I used TPSS in VASP to find which of 10 crystals that contain carbon reaches a Fermi velocity of 7.846 ×10⁵ m/s. The tolerance was 0.200 ×10⁵ m/s, and each run covered one candidate.

The mean atomic mass is already known for each candidate. Here it is:

| candidate | mean atomic mass (u) |
|---|---|
| PbC3 (P-4m2) | 60.81 |
| TaNbC2 (P4/mmm) | 74.47 |
| VWC2 (Pmm2) | 64.70 |
| NbC (NiAs type) | 52.46 |
| TaC (rock salt) | 96.48 |
| TaSiC2 (Pmm2) | 58.26 |
| HfTaC2 (P4/mmm) | 95.87 |
| ZrTaC2 (P4/mmm) | 74.05 |
| ZrC (rock salt) | 51.62 |
| TiTaC2 (P4/mmm) | 63.21 |

I went by a trend seen in earlier results for crystals that contain carbon. Those with a higher mean atomic mass mostly have a higher Fermi velocity. I started with TiTaC2, which gives 6.941 ×10⁵ m/s. The result is below the target. I moved to a crystal with a higher mean atomic mass, ZrTaC2 with 74.05 u. It comes out at 7.569 ×10⁵ m/s. From the last two runs, a linear estimate gives a mean atomic mass of roughly 78.83 u. TaNbC2 has 74.47 u, the nearest of those left. The result is 8.564 ×10⁵ m/s. I stopped the search after three runs without a match. We were aiming for 7.846 ×10⁵ m/s. The results and the search rule put the wanted mean atomic mass between 74.05 u and 74.47 u. No candidate left untried has a mean atomic mass in that window. The closest was ZrTaC2, with 7.569 ×10⁵ m/s.